Which of 13 films that contain sulfur has an ionisation energy of 5.786 eV, to within 0.080 eV? The ionisation energy is calculated for one candidate after another with PBEsol in GPAW 26.7.0. Each candidate's mean nearest-neighbour distance, taken from earlier calculations, appears in the following table.

| candidate | crystal structure | film | mean nearest-neighbour distance (Å) |
|---|---|---|---|
| ZrHfS4(010) | P2_1/c | 9.4 Å | 2.4669 |
| CdZnS2(11-20) | R3m | 3.9 Å | 2.2953 |
| CdS(10-10) | wurtzite | 14.3 Å | 2.4777 |
| SnPbSeS(11-20) | R3m | 6.3 Å | 2.6383 |
| LiInS2(11-20) | R3m | 7.5 Å | 2.4511 |
| Li2Ga2Se3S(010) | Cm | 3.9 Å | 2.3346 |
| NaCrS2(11-20) | P-3m1 | 7.0 Å | 2.4042 |
| GePbSeS(100) | Pmn2_1 | 10.2 Å | 2.5942 |
| BeS(10-10) | wurtzite | 11.8 Å | 2.0527 |
| BaMoS4(001) | I4_1/a | 4.1 Å | 2.3444 |
| Sn3S2O4(001) | – | 8 Å, S at the surface | 2.1287 |
| Mg2SeS(010) | Pmmn | 21.3 Å | 2.6041 |
| Rb3Tl2AuS3(100) | – | 10 Å, Tl at the surface | 2.8383 |

Guiding the choice is a rule from earlier results for films that contain sulfur: as mean nearest-neighbour distance rises, ionisation energy mostly falls.

The search begins with Rb3Tl2AuS3(100), which gives 4.566 eV.

Too low. Next is Mg2SeS(010), whose mean nearest-neighbour distance of 2.6041 Å is smaller, with a result of 4.990 eV.

Next, Sn3S2O4(001) is chosen, since its mean nearest-neighbour distance of 2.1287 Å lies nearest to the 2.1644 Å given by a straight line through the last two results. It gives 6.590 eV.

Joining the last two results by a straight line gives a mean nearest-neighbour distance of about 2.3676 Å. BaMoS4(001), with 2.3444 Å, is nearest among those left and yields 5.811 eV.

Being within the tolerance, this crystal concludes the search.